The goal is the biaxial strain in the (111) plane at which ZnO (zinc blende) has a density of 5.777 g/cm³, to within 0.010 g/cm³. Each run uses LDA in CP2K. Runs are possible only at -1.5, 0, +1.5 and +3 %.

At +3 %, the result is 5.693 g/cm³. The value so far is too low. Since stretching a crystal usually lowers its density, the next setting is +1.5 %. It gives 5.783 g/cm³.

That is within the tolerance, so no further run is needed. Total: two runs. An interpolation between runs puts exactly 5.777 g/cm³ at about +1.60 %.